One at a time, 10 crystals that contain tantalum are examined with PET-MAD-S 1.6 in UPET to find a crystal whose elastic constant C44 comes to 174 GPa, within 5 GPa. For each candidate, the formation energy is already known from previous calculations:

```json
[
  {"candidate": "Ta2NbSiC4", "structure": "P3m1", "formation energy (eV/atom)": -0.108},
  {"candidate": "HfTa3C4", "structure": "Pm-3m", "formation energy (eV/atom)": -0.830},
  {"candidate": "TaNbMoP3", "structure": "P3m1", "formation energy (eV/atom)": -0.918},
  {"candidate": "TaSiC2", "structure": "R3m", "formation energy (eV/atom)": -0.055},
  {"candidate": "TaAl5", "structure": "P-3m1", "formation energy (eV/atom)": -0.039},
  {"candidate": "Ti2TaSiC2", "structure": "P6_3mc", "formation energy (eV/atom)": -0.886},
  {"candidate": "TaV2CN2", "structure": "P3m1", "formation energy (eV/atom)": -1.014},
  {"candidate": "TaNb6N7", "structure": "R-3m", "formation energy (eV/atom)": -1.119},
  {"candidate": "Ta2Nb3N5", "structure": "P-6m2", "formation energy (eV/atom)": -1.366},
  {"candidate": "Ta3V3GaGe", "structure": "R3", "formation energy (eV/atom)": -0.234}
]
```

In crystals that contain tantalum, as earlier calculations show, a higher formation energy mostly coincides with a lower elastic constant C44. The search takes this tendency as its guide.

Calculated first, Ta2NbSiC4 has an elastic constant C44 of 83 GPa. The last result lies below the target, which points to a crystal with a lower formation energy. HfTa3C4, at −0.830 eV/atom, produces 103 GPa. The result falls short of the target, and the search turns to a lower formation energy. The choice is Ta2Nb3N5, at −1.366 eV/atom, which yields 211 GPa. The target should lie near a formation energy of −1.182 eV/atom, by a straight line through the last two results. TaNb6N7 has −1.119 eV/atom, the nearest value left. The calculation gives 147 GPa. The results gathered so far, read alongside the guiding rule, place the formation energy of the sought crystal somewhere between −1.366 eV/atom and −1.119 eV/atom. No untested candidate sits within those bounds, and so the search ends here. The closest value came from TaNb6N7, with 147 GPa.